We set out to find which of 11 sheets that contain bismuth has an ionisation energy of 5.47 eV, within 0.02 eV, calculating the ionisation energy with r2SCAN+rVV10 in VASP for one candidate at a time.

As a starting point, the mean nearest-neighbour distance of each candidate, obtained in earlier calculations, is given in the table below.

```
candidate             form  mean nearest-neighbour distance (Å)
PbBi2Te4      single layer                                3.130
BiSbTe2Se     single layer                                3.012
BiSbTeSe2         2 layers                                2.902
SnBiSbTe4         2 layers                                3.055
Ge2Bi2Se5         2 layers                                2.826
Bi2Se2S           2 layers                                2.872
Bi2Sb2Te4SeS  single layer                                2.962
GeBiSbTe4     single layer                                2.983
BiSbTe2S      single layer                                2.972
GeBi2Te4      single layer                                3.015
AgBiP2Se6         2 layers                                2.327
```

Since earlier work on sheets that contain bismuth found that a larger mean nearest-neighbour distance usually accompanies a lower ionisation energy, the candidates were chosen with this in mind. The search opened with GeBi2Te4, which gave 5.36 eV. As that fell short of the target, Bi2Sb2Te4SeS followed, a crystal with a smaller mean nearest-neighbour distance (2.962 Å), and it gave 5.30 eV. Against our expectation, Bi2Sb2Te4SeS took us further from the target, which shows that the mean nearest-neighbour distance is not the only factor involved. The search went on nonetheless. With the value below the target, we moved to Ge2Bi2Se5, whose mean nearest-neighbour distance of 2.826 Å is smaller, and found 5.48 eV. With this result the sought crystal had been found, and no further candidates were examined.